In this exercise we search among 11 crystals of space group P-6m2 for one whose density of states near the Fermi level is 0.41 states/eV per atom within 0.02 states/eV per atom. Each candidate is calculated in turn with rev-vdW-DF2 in Quantum ESPRESSO. The volume per atom of every candidate is already known from earlier calculations, and the values are collected in the following table.

```
candidate  volume per atom (Å³)
HfMoTe2S2                 22.16
CdPbTe2                   41.91
ZnPbBiI                   34.87
TiTeSe                    24.61
HgSnS2                    30.50
VMoP2Cl2                  16.86
MoSnTe4                   28.32
NbReS4                    18.43
Ga2SbCl                   28.73
Co2SeSO                   13.09
ScTaP2Cl2                 19.20
```

For crystals of space group P-6m2, earlier results indicate that volume per atom and density of states near the Fermi level mostly run against each other. A larger volume per atom tends to mean a smaller value of density of states near the Fermi level, and we let this steer the search.

The search opens with Ga2SbCl, whose density of states near the Fermi level is 0.25 states/eV per atom. This is too low, so we turn to a crystal with a smaller volume per atom: HfMoTe2S2, whose volume per atom is 22.16 Å³. It gives 0.55 states/eV per atom. If the last two results are joined by a straight line, the target falls at a volume per atom of about 25.23 Å³. The remaining candidate closest to this is TiTeSe, with 24.61 Å³, and we find 0.59 states/eV per atom. The result for TiTeSe moved away from the target, against the rule of thumb, so the volume per atom is not all that counts. We continue the search. Since the result is too high, we choose MoSnTe4, whose volume per atom of 28.32 Å³ is larger. The calculation gives 0.40 states/eV per atom. This is the crystal we were looking for, and it took four runs to find it.